We want to find the biaxial strain in the (110) plane at which Ba2RuO4 (I4/mmm) has a maximum atomic spin moment of 0.689 μB, to within 0.020 μB, using PBE calculations in SIESTA. Calculations are available only at the following settings: -1.5, 0, +1.5 and +3 %.

The search opens with a run at 0 %, which gives 0.782 μB. Being above the target, this result calls for a second run to find the trend. At −1.5 % we obtain 0.699 μB. Since this agrees with 0.689 μB within the tolerance, the search is complete after two runs.